We look for a crystal with a maximum zone-centre phonon frequency without LO shift of 452 cm⁻¹ within 4 cm⁻¹ among 12 crystals that contain iron. Each candidate gets its own SevenNet-0 calculation in SevenNet.

Each candidate comes with a known mean atomic mass, listed below.

```
candidate            mean atomic mass (u)
MnFeCo3Ni3 (R-3m)                   57.96
FeCoF4 (Cmmm)                       31.80
Al2FeRu (P4/mmm)                    52.72
FePt (CsCl type)                   125.46
Fe2Ni5Rh (Pmmm)                     63.51
ZnCrAlFe (P4mm)                     50.05
FeCo4 (I4/mmm)                      58.32
ZrFe2 (cubic Laves)                 67.64
MnFeCo6 (P4/mmm)                    58.05
Fe2Ni2Pt3Rh (Cmmm)                 114.65
MnFe2Ni9 (P-3m1)                    57.91
ZnAl3FeNi3 (P4mm)                   47.28
```

To choose candidates, we use a trend from earlier results: among crystals that contain iron, a higher mean atomic mass mostly comes with a lower maximum zone-centre phonon frequency without LO shift.

1. The first candidate is FeCo4, and its maximum zone-centre phonon frequency without LO shift comes out as 313 cm⁻¹.
2. That is too low, so we take a crystal with a lower mean atomic mass: FeCoF4, with 31.80 u. It gives 454 cm⁻¹.

That matches the target 452 cm⁻¹ within the tolerance, and the search stops at this crystal after two runs.